# Mean nearest-neighbour distance of AlGa3As2P2 (Amm2) as a function of strain along [010] under uniaxial stress

Task: find the strain along [010] under uniaxial stress that brings the mean nearest-neighbour distance of AlGa3As2P2 (Amm2) to 2.385 Å (tolerance 0.001 Å). Method: PET-OMat-S+D3(BJ), program: UPET 0.3.1. Runs can be carried out at -2.4, -1.2, 0, +1.2 and +2.4 % and at no other setting.

First run: 0 %, result 2.391 Å. The current result is too high. It is known that stretching a crystal usually moves its atoms apart. The search therefore moves to -2.4 %, which yields 2.378 Å. The linear estimate from the last two runs is about -1.1 %. The next run is at the nearest setting, -1.2 %, and gives 2.385 Å. This meets the target 2.385 Å within the tolerance. The search ends, having taken three runs.